The task is to pick out, from 12 crystals of space group Imma, one that has a density of 8.47 g/cm³ within 0.20 g/cm³. We calculate the density for a single candidate at a time with PBE, run in the unnamed code.

The following table lists the candidates together with their mean atomic mass, which is already known.

| candidate | mean atomic mass (u) |
|---|---|
| WMoN | 98 |
| SrZrO3 | 45 |
| FeCo | 57 |
| CsNbWO6 | 56 |
| MgAl2O4 | 20 |
| GaFe2O4 | 35 |
| HfSnS4 | 71 |
| CoNiSi4 | 38 |
| TiSnS4 | 49 |
| VCrSe4 | 70 |
| Sn2SeS | 87 |
| ZrSnS4 | 56 |

Earlier results for crystals of space group Imma show that those with a higher mean atomic mass mostly have a higher density as well, and we can use this to guide our choice.

A first calculation for WMoN gives 13.23 g/cm³. Since the result is too high, the next candidate should have a lower mean atomic mass. FeCo, at 57 u, gives 8.35 g/cm³. That is close enough to 8.47 g/cm³, which makes this crystal the one we wanted. We needed two runs to find it.